### Choosing the share of Bi replaced by Sc for a target lattice parameter a in Bi2SeO2 (I4/mmm)

Our goal here: a lattice parameter a of 5.200 Å for Bi2SeO2 (I4/mmm), within 0.020 Å, by choosing the right share of Bi replaced by Sc. All runs are done with PBEsol in the unnamed code. Calculations are limited to this set: 0, 25, 50, 75 and 100 %.

Our starting point is 100 %, with a result of 5.068 Å. The first run used the setting at one end of the range, and its result was too low. That leaves only the settings on one side, so the next run uses 75 %, which gives 5.187 Å. This value is close enough to the target, and we stop after two runs.